## Finding the biaxial strain in the (0001) plane that gives MgGeN2 (R3m) a target Young's modulus

The question is at which biaxial strain in the (0001) plane the Young's modulus of MgGeN2 (R3m) reaches 185.7 GPa, within 0.9 GPa. I approached it with PBEsol calculations in Quantum ESPRESSO 7.5. Runs are possible at -2.4, -1.2, 0, +1.2 and +2.4 % and at no other settings.

At +1.2 %, the calculation gives 174.1 GPa. The value is below the target. Since one point does not indicate the direction, I tried +2.4 % next, which gave 166.5 GPa. Reversing the direction, the calculation at 0 % yielded 179.7 GPa. A straight line through the last two runs reaches the target at about −1.1 %. The nearest available setting is −1.2 %, which gave 183.5 GPa. Drawing a straight line through the two most recent points puts the target near −1.9 %, so the next run is at −2.4 %, the closest setting available, and it yields 185.7 GPa. This agrees with 185.7 GPa within the tolerance, so no further runs are needed.